# Minimum direct gap among crystals that contain nitrogen

Problem: find one of 10 crystals that contain nitrogen with a minimum direct gap of 2.56 eV, allowing 0.10 eV. Calculations use PBEsol in VASP 6.6.1, one candidate at a time. Earlier calculations give the following values of mean nearest-neighbour distance for the candidates.

```
candidate,structure,mean nearest-neighbour distance (Å)
YAlGaN3,C2/m,2.07
Si3C3N8,R-3m,1.62
HfSi3Ge2N8,C2,1.77
Mg3Zn3W2N8,Pm,1.94
Sc5AlGaN7,Cm,2.16
LiNO3,R-3c,1.43
NaNO3,R3m,1.51
Y2Al3Ga3N8,Pm,1.95
YSc2InN4,P4mm,2.23
ZrHfW2N4O4,Cm,1.94
```

For crystals that contain nitrogen, earlier results indicate that the minimum direct gap is mostly smaller where the mean nearest-neighbour distance is larger. The choice of candidates follows this trend.

We begin with HfSi3Ge2N8 and obtain 1.97 eV.

This is too low, so a crystal with a smaller mean nearest-neighbour distance is tried next: Si3C3N8, whose mean nearest-neighbour distance is 1.62 Å. It gives 0.48 eV.

The rule of thumb fails for Si3C3N8: its result is further from the target. The mean nearest-neighbour distance does not account for everything, so the search goes on. Since the value fell short of the target, the next candidate was chosen with a smaller mean nearest-neighbour distance. The calculation for LiNO3 (1.43 Å) yielded 3.39 eV.

From the last two results, a linear estimate gives a mean nearest-neighbour distance of roughly 1.48 Å. Among the candidates left, NaNO3 is nearest with 1.51 Å. The result is 2.55 eV.

Since this agrees with the target 2.56 eV, the crystal sought has been found.